Which of 15 crystals that contain titanium has a band gap of 1.622 eV, within 0.100 eV? The band gap is calculated with BLYP in SIESTA 5.4.2, one candidate at a time. The table below lists the mean nearest-neighbour distance of each candidate from earlier calculations.

| candidate | mean nearest-neighbour distance (Å) |
|---|---|
| HfTiAlCuO6 (R3) | 1.947 |
| HfTi2Pb3O9 (Cmmm) | 2.143 |
| TiAlNiCu (F-43m) | 2.611 |
| BaCaTi2O6 (P4/mmm) | 2.144 |
| CaTiO3 (cubic perovskite) | 2.122 |
| MgTi2O5 (Cmcm) | 1.914 |
| TiO2 (P4_2/nmc) | 1.905 |
| MgTi3 (Cu3Au type) | 2.963 |
| BaTiO3 (P4mm) | 2.099 |
| HfTiO4 (P2/c) | 1.978 |
| TiAl3 (Imm2) | 2.836 |
| Ti3Au (Cu3Au type) | 2.915 |
| TiCo (CsCl type) | 2.611 |
| ZrHfTi2O8 (P2) | 1.979 |
| ZrTiPb2O6 (P4/mmm) | 2.189 |

Since earlier results for crystals that contain titanium mostly pair a larger mean nearest-neighbour distance with a smaller band gap, the candidates are chosen accordingly.

We start with BaTiO3, which gives 1.745 eV.

This is too high, so a crystal with a larger mean nearest-neighbour distance is next: HfTi2Pb3O9, with a mean nearest-neighbour distance of 2.143 Å. It gives 2.205 eV.

HfTi2Pb3O9 does not follow the expected trend: its result moved away from the target. Other factors besides the mean nearest-neighbour distance matter, and further candidates are calculated. Being above the target, this calls for a larger mean nearest-neighbour distance. ZrTiPb2O6, at 2.189 Å, gives 1.634 eV.

This result lies within the tolerance, so this crystal is the one looked for.